# Fermi velocity of Ta (bcc) as a function of biaxial strain in the (111) plane

This search uses PBEsol in Elk to find out at which biaxial strain in the (111) plane the Fermi velocity of Ta (bcc) comes to 5.908 ×10⁵ m/s, within 0.007 ×10⁵ m/s. Structure relaxation was done separately, with r2SCAN, ahead of the calculations reported here. For this, the options are -0.5, 0, +0.5 and +1 %, with nothing outside that list.

The search opens with a run at -0.5 %. The result is 5.941 ×10⁵ m/s. Run one used an extreme setting, and its value was too high. That leaves settings on one side only, and +0.5 % comes next, giving 5.861 ×10⁵ m/s. By a linear estimate from the last two points, the target sits at about -0.09 %. The run at 0 %, the closest available, gives 5.910 ×10⁵ m/s. This result is within tolerance, and the search is done.

The table that follows gathers the runs described above, listed in the order they were made.

```
strain (%),mean Fermi velocity (×10⁵ m/s)
-0.5,5.941
0.5,5.861
0,5.910
```